Using PBEsol in VASP 6.6.1, I calculated the bulk modulus for one candidate at a time, to find which of 14 crystals of space group Pm-3m reaches 200 GPa within 9 GPa.

As a starting point, here are the volumes per atom of the candidates from earlier calculations.

```
candidate  volume per atom (Å³)
Sr3PbS4                   26.40
NaLi3H4                    9.58
Cr3InN                    11.61
NbIn3N4                   12.25
TeSe7                     22.87
K4HI3                     40.48
CaZn3O4                   10.75
Li4IBr3                   21.44
MgCu3O4                    9.15
Sn3PbF8                   16.43
ZrHf3C4                   12.34
Sr4Te3O                   32.63
CdPb3Se4                  26.98
Mn3InC                    11.50
```

Earlier results for crystals of space group Pm-3m show that those with a larger volume per atom mostly have a lower bulk modulus. I used this to guide the choice of candidates.

For Li4IBr3, the first candidate, the result was 27 GPa. The result being too low, the next candidate was MgCu3O4, which has a smaller volume per atom (9.15 Å³). It gave 194 GPa. The target is met by MgCu3O4, at 194 GPa, after two runs in all.